The aim is a substitution energy of 1.316 eV, within 0.030 eV, among 11 phosphorus-doped crystals. Each candidate gets its own rev-vdW-DF2 calculation in VASP. The table below collects the change in volume per atom of each candidate, known from previous calculations.

| candidate | crystal structure | defect | change in volume (%) |
|---|---|---|---|
| VWSe2S2 | P3m1 | P-doped, cell of 24 atoms | −0.64 |
| SnO | P4/nmm | P-doped, cell of 32 atoms | −1.91 |
| W2Se3S | P3m1 | P-doped, cell of 24 atoms | −1.32 |
| Sc2Pb2Se5 | P-3m1 | P-doped, cell of 36 atoms | −0.56 |
| Ga2SeS | R3m | P-doped, cell of 28 atoms | −1.03 |
| AlGe2SbTe5 | P3m1 | P-doped, cell of 36 atoms | −2.56 |
| NbW3Se6S2 | P3m1 | P-doped, cell of 36 atoms | −0.56 |
| TiPtSe2S2 | P-3m1 | P-doped, cell of 24 atoms | −1.50 |
| NbSe2 | P-6m2 | P-doped, cell of 36 atoms | −0.43 |
| WMoTe2SeS | P3m1 | P-doped, cell of 24 atoms | −1.54 |
| NbMo3Se8 | P-6m2 | P-doped, cell of 36 atoms | −0.91 |

Previous data on phosphorus-doped crystals link a larger change in volume per atom to a higher substitution energy in most cases, and that steers which candidate comes next. A first calculation on P-doped NbW3Se6S2 returns 1.201 eV. With the value too low, P-doped NbSe2 comes next for its larger change in volume per atom of −0.43 %, and it gives 1.314 eV. Found it. This crystal meets the tolerance after two runs.